Among 11 crystals that contain antimony, I'm looking for one whose elastic constant C12 comes to 40.2 GPa, within 1.0 GPa. Method: MACE-MPA-0 in MACE, one candidate per run.

For each candidate, the mean nearest-neighbour distance from earlier calculations is as follows.

| candidate | structure | mean nearest-neighbour distance (Å) |
|---|---|---|
| In4SbAs3 | P-43m | 2.7172 |
| Mn3Cu3SbP2 | P-6 | 2.4257 |
| Ga3Sb2As | I-4m2 | 2.6022 |
| Ba4Sb3 | I-43d | 3.5284 |
| Al2SbAs | R3m | 2.5261 |
| Ga2In3Sb5 | R3m | 2.7585 |
| LiTlSnSb2 | P-4m2 | 3.0044 |
| BiSb7 | R3m | 2.9444 |
| Al5Sb2As3 | R3m | 2.5107 |
| In3Sb2P | I-4m2 | 2.7362 |
| Ga2InSb3 | R3 | 2.7101 |

Past results on crystals that contain antimony point one way. A larger mean nearest-neighbour distance usually comes with a lower elastic constant C12, and that helps decide what to try. I started with In3Sb2P, which gives an elastic constant C12 of 24.6 GPa. Too low. Going to a smaller mean nearest-neighbour distance, I picked Al5Sb2As3 (2.5107 Å), which gives 42.9 GPa. A straight line through the last two results puts the target at a mean nearest-neighbour distance of about 2.5440 Å. Among the remaining candidates, Al2SbAs comes nearest, at 2.5261 Å. It gives 39.6 GPa. This crystal fits the target of 40.2 GPa. The search ends here.